The task is to find the pressure at which LiBr (rock salt) has a minimum direct gap of 6.210 eV, give or take 0.010 eV. We use HSE06 in Quantum ESPRESSO and try one setting after another. The structures used here were not relaxed with the same method but had been relaxed beforehand with r2SCAN. Only 0, 0.5, 1 and 1.5 GPa are available as settings for the runs, and any answer must be chosen from among them.

To get started, we calculate at 1.5 GPa and obtain 6.451 eV. Since the first run sat at the edge of the available settings and its value was too high, all remaining candidates lie on one side. Of these, 1 GPa comes next, and it gives 6.381 eV. If we draw a straight line through the two most recent results, it meets the target near −0.22 GPa. We therefore run at 0 GPa, the closest available setting, and get 6.213 eV. That result is close enough to the target, 6.210 eV, and the search ends after three runs.